The biaxial strain in the (0001) plane at which ZnHgSeS (R3m) attains a mean nearest-neighbour distance of 2.4049 Å, within 0.0007 Å, is sought through calculations with PBEsol in VASP. Values exist only at -1, -0.5, 0, +0.5 and +1 %, with no intermediate settings.

At -1 % the result is 2.3979 Å. The value so far is too low. Since stretching a crystal usually moves its atoms apart, the next run uses -0.5 %, which gives 2.4015 Å.

A linear estimate places the target at about -0.03 %. The run at the nearest setting, 0 %, yields 2.4051 Å. The result matches the target of 2.4049 Å within the tolerance, so the search ends after three runs.